## Finding the share of Te replaced by Se that gives BaTe (rock salt) a target volume per atom

We look for the share of Te replaced by Se that brings the volume per atom of BaTe (rock salt) to 40.867 Å³, with a tolerance of 0.300 Å³. Each run uses PBEsol in SIESTA. You can run the calculation only at 0, 25, 50, 75 and 100 %.

The search begins at 75 %, which gives 37.114 Å³. The value is below the target. A single run gives no direction, so you try 100 % next and get 35.347 Å³. A straight line through the last two runs reaches the target at about 22 %. The nearest available setting is 25 %, which gives 40.331 Å³. That step helps but falls short, so you go on to 0 %, which yields 41.826 Å³. No setting reaches the target of 40.867 Å³. The neighbouring settings 0 % and 25 % give results on either side of it, but neither lies within the tolerance. The closer one is 25 %, with 40.331 Å³. A straight line between the two results crosses the target at about 16 %.